Among 11 crystals of three elements, I searched for one whose minimum direct gap equals 5.94 eV to within 0.30 eV, using GLLB-SC calculations in GPAW, one candidate at a time. I took the geometries from a prior relaxation with PBEsol.

The mean atomic mass of each candidate is already known and is listed in the following table.

```
candidate         structure  mean atomic mass (u)
Ba2PI                  R-3m                 108.1
In2AsP                 P3m1                  83.9
CaSnO3     cubic perovskite                  41.4
Zn3Te2S                P3m1                  80.6
TiCu4S4               I-42m                  47.8
ZrHfO4                I-4m2                  55.6
Li3VO4               Pmn2_1                  17.0
PbZrO3                 P4mm                  69.3
Ga3InO6                  R3                  42.0
Mg2P2O7                C2/m                  20.2
LiNbO3                 C2/m                  29.6
```

Earlier results for crystals of three elements show that those with a higher mean atomic mass mostly have a smaller minimum direct gap. I used this to guide the choice of the next candidate.

For the first candidate, TiCu4S4, the calculation gives 2.90 eV.

To raise the result, I turned to Li3VO4, which has a lower mean atomic mass of 17.0 u. Its result is 6.08 eV.

The search therefore ends here, with this crystal as the one sought.